# Finding the biaxial strain in the (111) plane that gives Li3Sb (Fm-3m) a desired in-plane stress

To find out which biaxial strain in the (111) plane gives Li3Sb (Fm-3m) an in-plane stress of 2.105 GPa, within 0.200 GPa, we carry out a series of MACE-MPA-0 calculations in MACE. Calculations are available only at the following settings: -2.4, -1.2, +1.2 and +2.4 %.

At −2.4 %, the first run gives −2.575 GPa. The value so far is too low. Since more stretching needs more tensile stress, the next setting to try is −1.2 %, which gives −1.232 GPa. Continuing in the same direction to +1.2 % gives 1.147 GPa, as the previous step had not gone far enough. Drawing a straight line through the two most recent results, the target lies at roughly +2.2 %. At the nearest setting, +2.4 %, the result is 2.183 GPa. This is within the tolerance, so the search ends here after four runs.